This section determines which strain along [100] under uniaxial stress brings the volume per atom of MnFeCo2 (P4mm) to 10.40 Å³ within 0.02 Å³, using PET-OMat-S in UPET 0.3.1. Calculations are available only at -1, -0.5, 0 and +1 %.

A first calculation at -1 % yields 10.31 Å³. It is known that stretching a crystal usually gives it more volume. Given a result that is too low, the search continued with -0.5 %, which gave 10.36 Å³. A straight line through the previous two results crosses the target at about -0.10 %. Taking the nearest available setting, 0 %, yields 10.41 Å³. This satisfies the tolerance around the target 10.40 Å³, and the search concludes after three runs.